The question was at which pressure SnS2 (P6_3mc) would have a change in volume per atom of -5.858 %, to within 0.400 %. Calculations with r2SCAN+rVV10 in VASP were used to answer it. We were able to run the calculations at 2, 4, 6 and 8 GPa and at no other settings.

The first setting tried was 4 GPa, and the result was -9.046 %. The value was below the target. Since one run could not show the direction, a second run was made at 8 GPa, which gave -13.991 %. From a straight line through the two most recent runs, the target lay at about 1.4 GPa. The next run was made at 2 GPa, the nearest available setting, and gave -5.608 %. This met the target of -5.858 % within the tolerance, so the search was complete.